# Adjusting share of Se replaced by Te to reach a target maximum zone-centre vibration frequency in ZnSe (zinc blende)

The aim is to find the share of Se replaced by Te at which the maximum zone-centre vibration frequency of ZnSe (zinc blende) reaches 203 cm⁻¹, within 1 cm⁻¹, using PET-OMAD-S calculations in UPET. We can run the calculations at 0, 25, 50, 75 and 100 %, and at no other settings.

A first run at 75 % comes out at 191 cm⁻¹.

Since the value is too low and a single run gives no direction, 100 % is tried next, with a result of 184 cm⁻¹.

A straight line through the last two runs reaches the target at about 32 %. The nearest available setting is 25 %, which gives 203 cm⁻¹.

This lies within the tolerance, so the search ends here.